## Tuning the lattice parameter a of Ge (P4_32_12) through the share of Ge replaced by Si

Target: a lattice parameter a of 5.751 Å for Ge (P4_32_12), within 0.010 Å. The share of Ge replaced by Si is varied in Tersoff runs with LAMMPS. The only available settings are 0, 33.3, 50, 75 and 100 %.

Starting at 0 % gives 6.044 Å. Because the first run already sits at the end of the available range and its result is too high, the search continues on the one remaining side with 33.3 %, which yields 5.945 Å. Drawing a straight line through the last two results puts the target near 99 %. The closest available setting is 100 %, which gives 5.757 Å. The run at 100 % gives 5.757 Å, which meets the target of 5.751 Å.